For ZrPtGe (half-Heusler), the pressure is sought at which the density equals 10.396 g/cm³ within a tolerance of 0.020 g/cm³. The calculations use PET-MAD-S 1.6 in UPET 0.3.1. At settings other than 0, 2, 4 and 6 GPa, no runs could be done.

At 0 GPa, the first calculation yields 10.131 g/cm³.

The current result is too low, and pressure raises the density. This fixes the side on which the next setting is chosen. At 4 GPa the calculation gives 10.399 g/cm³. With this value the tolerance is met, and the search is complete.